# Screening crystals that contain bromine for a target elastic constant C11

The goal was to identify which of 13 crystals that contain bromine has an elastic constant C11 of 63.2 GPa to within 2.0 GPa. For this purpose, the elastic constant C11 was calculated with PET-OMat-S in UPET 0.3.1, one candidate after another.

For each candidate, the formation energy obtained in earlier calculations is given in the table below.

| candidate | structure | formation energy (eV/atom) |
|---|---|---|
| Mg2AsBr | R3m | -0.77 |
| Cs2ZnPbBr6 | P4/mmm | -1.36 |
| Cu2SbBr | R-3m | -0.02 |
| Rb3BrCl2 | P-6m2 | -1.98 |
| MgCuBiBr | P4/mmm | -0.13 |
| Na5BrCl4 | I4/mmm | -1.90 |
| RbGeBr3 | cubic perovskite | -1.20 |
| Cu2IBr | R3m | -0.29 |
| MgCuSbBr | P4/mmm | -0.23 |
| RbTaBr3 | P6_3/mmc | -1.02 |
| MgCuAsBr | P4/mmm | -0.29 |
| ScAlBr6 | R-3 | -1.44 |
| MgCuPBr | P4/mmm | -0.26 |

Since earlier results for crystals that contain bromine show that a higher elastic constant C11 is mostly found where the formation energy is higher, the search was directed accordingly.

The search started with Rb3BrCl2, whose elastic constant C11 comes out as 19.8 GPa.

This is below the target, so we turned to a crystal with a higher formation energy, namely Cu2IBr (-0.29 eV/atom), which gives 62.9 GPa.

This crystal is therefore the one sought, and the search ended after two runs.